Finding a wanted Young's modulus among crystals that contain hafnium

Here the question is which of 11 crystals that contain hafnium has a Young's modulus of 233.46 GPa, within 10.00 GPa. To answer it, I calculate the Young's modulus with PET-MAD-S 1.6 in UPET, one crystal at a time.

The table shows the formation energy of the candidates, taken from earlier calculations.

```
candidate   structure  formation energy (eV/atom)
YHfRu2         P4/mmm                     -0.6418
HfTiCu2Ge2       Cmmm                     -0.5072
Hf2ZnGeP4         I-4                     -0.3916
ZrHfC2         P4/mmm                     -1.0867
Zr5HfN4            Pm                     -1.5717
Hf4AlGa        P4/mcc                     -0.3939
Zr3HfN4         P-6m2                     -1.9648
HfZn3AlGa2       C2/c                     -0.1681
ZrHfCN             Pm                     -1.5913
SrHfBiSb          R3m                     -0.8095
ZrHf5C2N4        Cmmm                     -1.7038
```

Earlier results on crystals that contain hafnium link a higher formation energy to a lower Young's modulus in most cases, and I rely on that when picking candidates. The first candidate is Hf4AlGa. Its Young's modulus comes out as 140.20 GPa. To bring the value up, I go to a crystal with a lower formation energy: SrHfBiSb (-0.8095 eV/atom). It gives 79.43 GPa. For SrHfBiSb the result went against the rule of thumb and away from the target. This tells me that more than the formation energy matters, and I go on with the search. Since the value is too low, I choose a crystal with a lower formation energy, namely Zr5HfN4 at -1.5717 eV/atom. Its result is 233.69 GPa. This is the crystal I was looking for, so the search ends here.